Search of crystals of three elements for a given band gap

Which of 10 crystals of three elements has a band gap of 2.7 eV, within 0.1 eV? The band gap is calculated with vdW-DF in SIESTA 5.4.2, one candidate at a time.

The formation energy of each candidate is known from earlier calculations:

```
candidate                  formation energy (eV/atom)
Ca2ZrO4 (I4/mmm)                              -3.4612
Nb3W4Mo (Cmm2)                                -0.0233
TaZnO3 (cubic perovskite)                     -2.2637
TiNbO4 (Pmn2_1)                               -3.0178
Zr3HfS8 (P-4m2)                               -1.5868
HfTaC2 (P-4m2)                                -0.4526
Al2AsP (Pmc2_1)                               -0.6980
LaLuO3 (I4/mcm)                               -3.6175
Li3Ag2F5 (Immm)                               -2.3281
ZrNbC2 (P4/mmm)                               -0.8502
```

Earlier results for crystals of three elements show that a higher formation energy mostly goes with a smaller band gap. This guides the choice among the candidates. The search starts with TiNbO4, whose band gap comes out as 0.0 eV. The result is too low, so LaLuO3 follows, with a lower formation energy of -3.6175 eV/atom. It yields 2.6 eV. The value falls inside the tolerance, so the search stops with this crystal.